This page records a search for the pressure that gives Ru (hcp) a volume per atom of 13.15 Å³, within 0.03 Å³. All runs were made with PW91 in GPAW. Runs can be performed at the following settings only: 0, 4, 8 and 16 GPa.

The search is started at 0 GPa, where 13.75 Å³ results.

It is known that pressure lowers the volume per atom. With the current value too high, the search was therefore moved to 8 GPa, which gave 13.42 Å³.

The last two runs are joined by a straight line, which meets the target at about 14.5 GPa. The nearest setting, 16 GPa, gives 13.13 Å³.

This result is accepted, as it falls within the tolerance of the target. The search required three runs.